The search concerns InAlSb2 (P-4m2) and asks which biaxial strain in the (001) plane brings its mean nearest-neighbour distance to 2.716 Å, within 0.001 Å. The answer is obtained from PBEsol calculations in VASP. Calculations are available only at 0, +0.5, +1 and +1.5 %.

The first run, at +1.5 %, gives 2.730 Å. Stretching a crystal usually moves its atoms apart, as is known. As the value so far is too high, the search continues with +0.5 %, which produces 2.721 Å. A straight line through the last two runs reaches the target at about -0.06 %. The nearest available setting lies at 0 %, where the result is 2.716 Å. The value is thus close enough to the target of 2.716 Å, and the search concludes.